Tuning the ionisation energy of BaCl2 (Pnma) by thickness of a film with (001) faces

This entry seeks the thickness of a film with (001) faces at which BaCl2 (Pnma) has an ionisation energy of 8.1 eV. A deviation of 0.1 eV is accepted. The runs use r2SCAN in VASP. The crystal structures had been relaxed beforehand with PBEsol. The permitted settings are 4.7, 9.4, 14 and 18.7 Å. Runs at other settings are not possible.

Starting at 9.4 Å gives a value of 7.2 eV. The target is higher. With one run only, the way to go is unclear. The next run is at 4.7 Å. It gives 8.1 eV. This lies within the tolerance, and the search ends.